Searching over the biaxial strain in the (001) plane for a target in-plane stress in BaPb (Cmcm)

The task is to find the biaxial strain in the (001) plane at which BaPb (Cmcm) has an in-plane stress of -0.47 GPa, within 0.09 GPa. The calculations are carried out with PBEsol in VASP. Calculations can only be run at the following settings: -1.6, -0.8, +0.8 and +1.6 %.

Starting at -1.6 %, we obtain -0.96 GPa. The current value is too low, and more stretching needs more tensile stress. This points towards -0.8 %, where the result is -0.46 GPa. The target of -0.47 GPa is met within the tolerance, and the search ends here. Interpolated between the runs, the value of exactly -0.47 GPa lies at about -0.816 %.